The aim is to find, among 8 crystals that contain antimony, one with a band gap of 0.52 eV to within 0.08 eV. I compute the band gap for one candidate at a time using r2SCAN+rVV10 in VASP. Before these calculations, I relaxed the crystal structures with a different method, r2SCAN.

Each candidate's mean atomic mass is known in advance, as listed in the following table.

| candidate | structure | mean atomic mass (u) |
|---|---|---|
| GaSb | I-4m2 | 95.74 |
| TaAl2SbO8 | P2 | 40.39 |
| AgSbO3 | R-3 | 55.53 |
| PtSb2 | Pa-3 | 146.20 |
| Ga4SbAs3 | P-43m | 78.18 |
| Nb3Sb | Pm-3n | 100.12 |
| AgSbTe2 | P4_2/mmc | 121.21 |
| K2AgSbS4 | Fddd | 54.51 |

In earlier results for crystals that contain antimony, candidates with a higher mean atomic mass mostly showed a smaller band gap. I choose the next candidate accordingly. I begin with AgSbTe2 and find a band gap of 0.00 eV. The value lies below the target, so I select Nb3Sb, with a lower mean atomic mass of 100.12 u. I find 0.00 eV. The result falls short of the target. I therefore choose Ga4SbAs3, whose mean atomic mass is lower at 78.18 u, and obtain 0.39 eV. With the result below the target, I move to AgSbO3, whose mean atomic mass of 55.53 u is lower. The calculation gives 0.52 eV. This crystal is the one sought, as its value is close enough to 0.52 eV to meet the tolerance.